### Finding the biaxial strain in the (100) plane that gives KAs2HO6 (P2_1/c) a chosen minimum direct gap

The question is at which biaxial strain in the (100) plane the minimum direct gap of KAs2HO6 (P2_1/c) reaches 2.658 eV, within 0.002 eV. Calculations with PBE in Quantum ESPRESSO answer it. The available runs are limited to 0, +1.2, +2.4 and +3.6 %.

A first run is made at +1.2 %. The result is 2.709 eV. This lies above the target. To find the direction, a second run is made at +3.6 %. The result is 2.652 eV.

The results at +1.2 % and +3.6 % enclose the target. The next run is at +2.4 %, which lies between them. It gives 2.657 eV. This meets the target of 2.658 eV within the tolerance. The search is complete. By interpolation between the runs, 2.658 eV itself would lie at about +2.38 %.